# The shear modulus of crystals that contain carbon and the choice of a crystal

The search covers 13 crystals that contain carbon, with a shear modulus of 31.56 GPa, within 6.00 GPa, as the aim. One candidate at a time is calculated with PET-OMat-S in UPET 0.3.1.

For each candidate the formation energy is known from earlier calculations and appears in the following table.

```
candidate,formation energy (eV/atom)
TiWSiC3 (P3m1),0.117
CaTiB4C4 (P4/m),-0.240
ReBC (P6_3mc),0.206
HfSiC2 (R3m),-0.026
VIn2CS (P-6m2),0.184
ScTiInC (P-6m2),-0.633
ZrGeSnC (P3m1),0.362
Ta2WMoC4 (Amm2),-0.246
Hf2TaNb2C5 (C2/m),-0.771
Ti4VC5 (R-3m),-0.799
TaNbCN (Pmma),-0.816
HfTiV2C2N2 (P4/mmm),-0.966
Ti2Fe4GeC (R-3m),0.030
```

In crystals that contain carbon, as earlier results show, the shear modulus mostly falls as the formation energy rises, being lower where the formation energy is higher, and the choice follows this.

Starting with TiWSiC3, the result is 58.22 GPa.

Since the result lies above the target, the next candidate should have a higher formation energy. The choice is ZrGeSnC (0.362 eV/atom), giving 33.27 GPa.

This crystal is therefore the one sought, found after two runs.